**Screening films with (100) faces for a target ionisation energy**

This study searches among 10 films with (100) faces for one with an ionisation energy of 5.614 eV, to within 0.100 eV, calculating candidates one by one with PBE in the unnamed code. Earlier calculations provide the mean nearest-neighbour distance for every candidate. These values are collected in the following table.

| candidate | crystal structure | film | mean nearest-neighbour distance (Å) |
|---|---|---|---|
| In5AsN4(100) | Imm2 | 5.5 Å | 2.180 |
| LaSiGe(100) | I-4m2 | 4.3 Å | 2.668 |
| ZnHg2TeS2(100) | Imm2 | 6.4 Å | 2.455 |
| Ca4P2O(100) | I4/mmm | 9.0 Å | 2.532 |
| VMnO4(100) | Pmn2_1 | 8.6 Å | 1.762 |
| Ga3As2P(100) | Imm2 | 4.0 Å | 2.363 |
| GaIn4Bi5(100) | I-4m2 | 9.6 Å | 2.905 |
| AuPS4(100) | I-4 | 13.1 Å | 2.121 |
| Sr2TiSnO6(100) | I4/m | 5.6 Å | 2.022 |
| Sc4Se2SO3(100) | C2 | 4.4 Å | 2.170 |

Previous work on films with (100) faces indicates that a larger mean nearest-neighbour distance usually accompanies a lower ionisation energy. This relation helps decide which candidate to try next.

Starting with In5AsN4(100), we obtain 4.932 eV.

The value is below the target. The next candidate therefore has a smaller mean nearest-neighbour distance: Sr2TiSnO6(100), at 2.022 Å, gives 5.392 eV.

To raise the value toward the target, we move to a smaller mean nearest-neighbour distance with VMnO4(100), whose mean nearest-neighbour distance is 1.762 Å. Its result is 5.676 eV.

That value is close enough to the target of 5.614 eV, so this crystal is the one sought.